The task: find the pressure that gives CoRuSi4 (R-3m) a volume per atom of 13.92 Å³, within 0.02 Å³. We use MACE-MPA-0 in MACE. The available runs use 0, 1.5, 3, 4.5 and 6 GPa, and nothing lies in between.

Starting at 0 GPa, we find 14.04 Å³. At this point the value is too high. The next run uses 3 GPa, because pressure lowers the volume per atom, and it gives 13.80 Å³.

The last two runs, joined by a straight line, point to about 1.5 GPa. At 1.5 GPa, the nearest available setting, we find 13.92 Å³. That is close enough to the target of 13.92 Å³, and the search ends here.